Here the target is an elastic constant C11 of 146.73 GPa, within 20.00 GPa. There are 12 elemental crystals to choose from. We work through them one at a time with PET-OMat-S in UPET 0.3.1. From earlier calculations we have the volume per atom of all candidates. The table lists them.

```
candidate  volume per atom (Å³)
Sr (fcc)                   54.9
Sc (hcp)                   24.7
Sn (fcc)                   28.0
C (R-3)                     5.7
Ru (hcp)                   13.8
Cu (hcp)                   11.8
Pt (hcp)                   15.7
Mn (bcc)                   11.3
Ir (fcc)                   14.5
Si (Ia-3)                  18.4
Zr (fcc)                   23.2
Sb (bcc)                   27.3
```

We use a rule from earlier results for elemental crystals. A larger volume per atom usually comes with a lower elastic constant C11. This guides the choice. First up is Sr, with a result of 14.27 GPa. The result is below the target. We move to Sn, with a smaller volume per atom of 28.0 Å³. Its result is 51.77 GPa. Too low. The next candidate should have a smaller volume per atom. We take Sc (24.7 Å³), which gives 79.28 GPa. A straight line through the last two results puts the target at a volume per atom of about 16.6 Å³. Of the candidates left, Pt comes nearest, at 15.7 Å³, and it gave 285.24 GPa. Drawing a straight line through the last two results suggests a volume per atom of about 21.8 Å³. Next is Zr, which comes nearest with 23.2 Å³. It returns 105.74 GPa. The last two results, joined by a straight line, point to a volume per atom of roughly 21.5 Å³. Next: Si (18.4 Å³), result 155.11 GPa. That is the crystal we wanted. It took six runs.